**Screening films that contain zirconium for a target ionisation energy**

We search 11 films that contain zirconium for one with an ionisation energy of 7.2 eV (to within 0.1 eV), calculating candidates one by one with HSE06@PBE in GPAW. The crystal structures were relaxed beforehand with PBE. For each candidate, the band gap is already known from earlier calculations:

```json
[
  {"candidate": "ZrHfSO3(010)", "crystal structure": "–", "film": "10 Å, S at the surface", "band gap (eV)": 3.71},
  {"candidate": "ZrHfO4(010)", "crystal structure": "Pmmn", "film": "7.2 Å", "band gap (eV)": 5.47},
  {"candidate": "ZrGeSeO3(001)", "crystal structure": "–", "film": "11 Å, Se at the surface", "band gap (eV)": 1.19},
  {"candidate": "Na4ZrCO6(100)", "crystal structure": "C2", "film": "14.0 Å", "band gap (eV)": 4.39},
  {"candidate": "ZrHfSeO3(010)", "crystal structure": "–", "film": "10 Å, Se at the surface", "band gap (eV)": 3.10},
  {"candidate": "ZrO2(001)", "crystal structure": "I4_1/amd", "film": "8.1 Å", "band gap (eV)": 5.19},
  {"candidate": "Sr2ZrHfO6(001)", "crystal structure": "P2_1/c", "film": "5.9 Å", "band gap (eV)": 4.65},
  {"candidate": "Li2ZrO3(010)", "crystal structure": "C2/c", "film": "9.1 Å", "band gap (eV)": 4.94},
  {"candidate": "ZrGeO4(001)", "crystal structure": "I4_1/a", "film": "8.0 Å", "band gap (eV)": 5.49},
  {"candidate": "ZrSO(001)", "crystal structure": "P2_13", "film": "8.6 Å", "band gap (eV)": 3.25},
  {"candidate": "Sr2ZrSnO6(100)", "crystal structure": "I4/m", "film": "5.8 Å", "band gap (eV)": 4.53}
]
```

We are guided by a trend from earlier results for films that contain zirconium: a larger band gap mostly comes with a higher ionisation energy.

Our first calculation, for ZrHfSeO3(010), yields 7.0 eV. The value is too low, and ZrSO(001), having a larger band gap of 3.25 eV, is therefore examined. It gives 5.7 eV. Against expectation, ZrSO(001) moved the result away from the target. The band gap is clearly only part of the picture, and we continue. Since the value falls short, we try Li2ZrO3(010), whose band gap is larger at 4.94 eV. It gives 6.7 eV. The result is below the target. Next is ZrGeO4(001), with a larger band gap of 5.49 eV, giving 8.8 eV. Drawing a straight line through the latest two results gives a band gap of about 5.07 eV. We calculate ZrO2(001) (5.19 eV) and obtain 7.2 eV. That matches the target of 7.2 eV, so this is the crystal sought.